The task is to find, among 15 crystals that contain chlorine, a crystal with an effective hole mass of 3.027 mₑ. The tolerance is 0.090 mₑ. The calculations use PBEsol in VASP, one candidate at a time. Earlier calculations give the band gap of each candidate. The table lists them.

| candidate | structure | band gap (eV) |
|---|---|---|
| CsClO3 | R3m | 5.231 |
| CaH2CS3Cl | C2/m | 0.394 |
| Cs2AgSbCl6 | Fm-3m | 1.122 |
| Cs2LaAgCl6 | Fm-3m | 3.595 |
| CsRbPb2Cl6 | Pmn2_1 | 3.145 |
| BaNa4S2Cl2 | P4/mmm | 2.224 |
| Sr10As5Br4Cl | R-3m | 1.271 |
| Cs2NaGaCl6 | R-3m | 3.279 |
| Cs2GePbCl6 | Fm-3m | 1.197 |
| Ag5BrCl4 | I4/mmm | 0.415 |
| Li2Ag2BrCl3 | R3m | 2.348 |
| RbK5Cl6 | C2/m | 5.042 |
| SeICl | R-3 | 1.042 |
| Cs4Pb4BrCl11 | Pm | 3.098 |
| Cs2SnPbBrCl5 | P4/mmm | 0.855 |

Earlier results for crystals that contain chlorine show a pattern. Those with a larger band gap mostly have a larger effective hole mass. This guides our choice among them. The first crystal tried is SeICl. The result is 0.768 mₑ. Since the result is too low, the next candidate has a larger band gap. It is CsClO3, whose band gap is 5.231 eV. The calculation gives 2.986 mₑ. This value is close enough to 3.027 mₑ. The search is complete after two runs.